The question considered here is at which pressure the volume per atom of ZnSnO2 (P4mm) reaches 14.81 Å³, to within 0.06 Å³. It is answered by calculations with PBE+D3 in SIESTA. The available settings are restricted to 0, 1, 2 and 4 GPa, and no intermediate values can be computed.

The search begins at 0 GPa, where the value obtained is 15.47 Å³.
The next run uses 2 GPa and gives 14.85 Å³. This setting was chosen because the value so far was too high, and pressure lowers the volume per atom.
It agrees with the target of 14.81 Å³ within the tolerance, which concludes the search.